Calculations with PBE in VASP were used to establish at which biaxial strain in the (0001) plane the volume per atom of InAlN2 (P3m1) comes to 13.10 Å³, with a tolerance of 0.03 Å³. No settings other than -3, -2, -1 and 0 % are accessible in the calculations.

At 0 %, the first calculation yielded 13.27 Å³. As the result is too high and stretching a crystal usually gives it more volume, the search was moved accordingly. With -1 %, 13.09 Å³ was obtained. This lies within the tolerance, and the search was completed. If exactly 13.10 Å³ is required, interpolation between the runs gives a setting of about -0.94 %.